At what biaxial strain in the (001) plane does Zr2TiSiO8 (I-4m2) reach an in-plane stress of −3.138 GPa, to within 0.600 GPa? To find out, we run PBE calculations in VASP at several settings. The settings available for a run are -2, -1, +1 and +2 %, and nothing in between.

Our first setting is +1 %, which gives 3.103 GPa.

So far the value is too high, and more stretching needs more tensile stress. That points to −1 % as the next setting, and it gives −3.416 GPa.

Since the value is within the tolerance, the workflow stops at this point.